## Finding a crystal with a wanted ionisation energy among films with (010) faces that contain nitrogen

We searched 13 films with (010) faces that contain nitrogen for an ionisation energy of 5.9 eV within 0.1 eV, calculating one candidate at a time with PBEsol in GPAW 26.7.0. Below are the mean nearest-neighbour distances of the candidates, as found in earlier calculations.

| candidate | crystal structure | film | mean nearest-neighbour distance (Å) |
|---|---|---|---|
| GeSnN2(010) | Ima2 | 7.7 Å | 1.9136 |
| YScInN3(010) | Imm2 | 9.4 Å | 2.2549 |
| TiSiN2O(010) | Cc | 8.7 Å | 1.7007 |
| BaCSNCl(010) | P2_1/m | 6.9 Å | 1.9615 |
| ZnGeN2(010) | P2_1/c | 6.4 Å | 1.8516 |
| YIn2N3(010) | Immm | 4.8 Å | 2.3081 |
| ScAlN2(010) | C2/m | 7.6 Å | 2.0189 |
| KCSN(010) | Pbcm | 13.1 Å | 1.7124 |
| YScN2(010) | C2/m | 5.0 Å | 2.1533 |
| Al5InN6(010) | C2/m | 8.9 Å | 1.9643 |
| Ge2SiN4(010) | P2_1/m | 6.0 Å | 1.7368 |
| Ge2N2O(010) | Cmc2_1 | 11.6 Å | 1.7915 |
| AlB2N3(010) | Cc | 8.0 Å | 1.5092 |

Among films with (010) faces that contain nitrogen, a larger mean nearest-neighbour distance has mostly gone with a lower ionisation energy in earlier results. The choice follows this.

First up is YScInN3(010): 3.9 eV.

Below the target, hence ZnGeN2(010) next, whose mean nearest-neighbour distance of 1.8516 Å is smaller. Result: 5.8 eV.

The result is within tolerance, so this is the crystal sought, and the search ends after two runs.